At what biaxial strain in the (100) plane does the strain normal to the plane of Fe2CoNi (P4/mmm) come to 1.08 %, within 0.20 %? Calculations with PBEsol in VASP 6.6.1 answer this. Values exist only at -1, -0.5, +0.5 and +1 %, with no intermediate settings.

At -1 % the result is 2.04 %. The result is too high, and because a crystal that is stretched in a plane usually gets thinner across it, the correction points toward +0.5 %. The run there gives -0.96 %. A linear estimate places the target at about -0.52 %. The run at the nearest setting, -0.5 %, yields 0.99 %. The target of 1.08 % is thus met within the tolerance.